Using the unnamed code with PBEsol, we determined which isotropic strain brings the energy above the undeformed crystal of Na3Sb (P6_3/mmc) to 3.6 meV/atom, allowing a deviation of 0.6 meV/atom. Runs are available at +0.75, +1.5, +2.25 and +3 % and at no other settings.

The first run, at +2.25 %, gives 7.8 meV/atom. The current value is too high. As the energy rises as the crystal is deformed further, the appropriate next setting is +1.5 %, and this yields 3.5 meV/atom. With the target of 3.6 meV/atom now matched within the tolerance, the search ends after two runs.